This search concerned the share of Ge replaced by Sn needed for Ni2Pd4Ge3 (Amm2) to reach a volume per atom of 16.181 Å³, within 0.100 Å³. The volume per atom was calculated with r2SCAN, using VASP 6.6.1. Runs were possible at 0, 33.3, 66.7 and 100 % and at no intermediate or further settings.

The first run, at 66.7 %, gave 15.623 Å³.

The value was too low. Since one run alone did not show which way to go, a second run followed at 33.3 %, giving 14.731 Å³.

A linear estimate from the last two runs put the target at about 88 %, so the next run was made at the nearest available setting, 100 %. It gave 16.166 Å³.

This was within the tolerance, and the search ended there.